AlIn3SbP3 (Cm): the share of In replaced by Ga required for a given mean nearest-neighbour distance

For AlIn3SbP3 (Cm), the share of In replaced by Ga was sought at which the mean nearest-neighbour distance equals 2.496 Å, within 0.006 Å. The answer was obtained from MACE-MPA-0+D3(BJ) calculations in MACE. Calculations are restricted to the settings 0, 16.7, 66.7, 83.3 and 100 %, and no others can be run.

The first run, at 0 %, gave 2.509 Å. Since the first run already used an extreme setting and its value came out too high, the search could only continue in one direction. The next run was made at 66.7 %, which gave 2.418 Å. From a straight line through the last two runs, the target is expected at about 10 %. The closest available setting is 16.7 %, and it gave 2.495 Å. This lies within the tolerance, and the search was stopped after three runs.